At which strain along [0001] under uniaxial stress does the transverse strain of CdTe (wurtzite) reach -0.283 %, within 0.030 %? We answer this with bond-order calculations in LAMMPS 22 Jul 2025. Runs can be performed at -1, -0.5, +0.5 and +1 %, but not at any intermediate setting.

Our first run is at -0.5 % and gives 0.136 %. The result so far is too high. Since a crystal that is stretched in one direction usually shrinks across it, we move to +0.5 %, which gives -0.136 %. A linear estimate from the last two results points to about +1.04 %, so we run at +1 % and obtain -0.272 %. The result falls within the tolerance, and no further runs are needed.

The runs are gathered in the table that follows, in the order they were performed.

\begin{tabular}{lr}
\hline
strain (\%) & transverse strain (\%) \\
\hline
-0.5 & 0.136 \\
0.5 & -0.136 \\
1 & -0.272 \\
\hline
\end{tabular}